Matching a desired density within a set of crystals of space group Pm-3m

Here we search 9 crystals of space group Pm-3m for one with a density of 4.45 g/cm³, accepting a deviation of 0.30 g/cm³. The calculations, made one candidate at a time, use r2SCAN in VASP 6.6.1.

To guide the search we use the mean atomic mass, which is known for each candidate and shown in the following table.

| candidate | mean atomic mass (u) |
|---|---|
| Mg3PN | 23.6 |
| Zn3CdTe4 | 102.4 |
| LuRh3B | 98.9 |
| Sn3PbTe4 | 134.2 |
| Mg3SbN | 41.7 |
| Pd3PtSi8 | 61.6 |
| Mg3AsN | 32.4 |
| Al4As3P | 45.5 |
| Pb3BiN | 168.9 |

For crystals of space group Pm-3m, earlier results suggest a simple rule: where the mean atomic mass is higher, the density is mostly higher as well. We let this rule guide the search.

1. For the first run we choose Sn3PbTe4, and obtain 6.75 g/cm³.
2. The result exceeds the target. Following the rule of thumb, we move to a lower mean atomic mass and calculate LuRh3B, whose mean atomic mass is 98.9 u. The result is 11.50 g/cm³.
3. The result for LuRh3B has moved away from the target, contrary to the rule of thumb. This shows that the mean atomic mass is not the only factor that matters. Since the value is too high, the next candidate should have a lower mean atomic mass. We take Mg3PN (23.6 u) and find 2.75 g/cm³.
4. Assuming a straight line through the two most recent points, the target should correspond to a mean atomic mass of about 38.2 u. We therefore calculate Mg3SbN, whose mean atomic mass of 41.7 u is closest, and obtain 4.24 g/cm³.

Since the value lies within the tolerance, this is the crystal we set out to find. In total the search required four runs.